Screening crystals that contain aluminium for one particular Young's modulus

Which of 9 crystals that contain aluminium has a Young's modulus of 81.50 GPa, within 3.00 GPa? The Young's modulus is calculated with PET-OMat-S+D3(BJ) in UPET 0.3.1, one candidate at a time. Earlier calculations already give the mean nearest-neighbour distance of each candidate. The table below lists them.

```
candidate            mean nearest-neighbour distance (Å)
ScAlIn2N4 (R3m)                                     2.21
Al2GaSb2P (P3m1)                                    2.51
Al4Se3S (Cm)                                        2.40
AlGaIn4Se3S3 (Cm)                                   2.54
Al6GaSbAs6 (R3m)                                    2.47
Al3GaCd2Se8 (C2)                                    2.44
Mg2ZnAl3Sb3Te3 (Cm)                                 2.67
AlGa2SbP2 (Cm)                                      2.40
Al2GaAsP2 (I-4m2)                                   2.38
```

In earlier results for crystals that contain aluminium, those with a larger mean nearest-neighbour distance mostly had a lower Young's modulus. This rule shapes which candidate comes next. The search opens with AlGaIn4Se3S3. Its Young's modulus is 39.28 GPa. The result is too low. The next pick is Al6GaSbAs6, with a smaller mean nearest-neighbour distance of 2.47 Å. It returns 94.90 GPa. By a linear estimate, the target sits at a mean nearest-neighbour distance of about 2.49 Å. The best match left is Al2GaSb2P, whose mean nearest-neighbour distance is 2.51 Å. The calculation gives 80.32 GPa. This crystal matches 81.50 GPa closely enough. The search is over.